We look for the biaxial strain in the (001) plane that brings the volume per atom of SnO2 (rutile) to 12.77 Å³ within 0.03 Å³, using PBE+D3(BJ) in CP2K 2026.2. Runs are possible at -1, 0, +1 and +2 %, and at no other setting.

At +2 %, the first calculation yields 12.96 Å³.

We know that stretching a crystal usually gives it more volume. With the current value too high, this points to 0 %, which yields 12.61 Å³.

A linear estimate puts the target at about +0.9 %. The closest available setting is +1 %, which yields 12.78 Å³.

This matches the target 12.77 Å³ within the tolerance, so no further run is needed. The search uses three runs.

All runs from the steps above appear below, in the order of calculation.

| strain (%) | volume per atom (Å³) |
|---|---|
| 2 | 12.96 |
| 0 | 12.61 |
| 1 | 12.78 |